At which biaxial strain in the (001) plane does ZrHf2NbO8 (Pmm2) reach a mean nearest-neighbour distance of 2.0704 Å, within 0.0020 Å? We answer this with PBE calculations in VASP. Any run has to use one of -2, -1, 0, +1 and +2 %.

We start at -1 % and obtain 2.0507 Å. It is known that stretching a crystal usually moves its atoms apart. As the current value is too low, the search moves to +1 % and obtains 2.0715 Å. The target of 2.0704 Å is thus met within the tolerance after two runs.